# Search over biaxial strain in the (10-10) plane for a target volume per atom in TaNbC (P3m1)

This entry records the search for the biaxial strain in the (10-10) plane at which the volume per atom of TaNbC (P3m1) reaches 14.22 Å³, within 0.04 Å³. Each run is an RPBE calculation performed in SIESTA 5.4.2. Calculations are available only at the following settings: 0, +1.5, +3 and +4.5 %.

At +3 %, the initial calculation yields 14.76 Å³. So far the result is too high. It is known that stretching a crystal usually gives it more volume. The search therefore moves to 0 %, which yields 14.24 Å³. With this result inside the tolerance, the search is complete after two runs.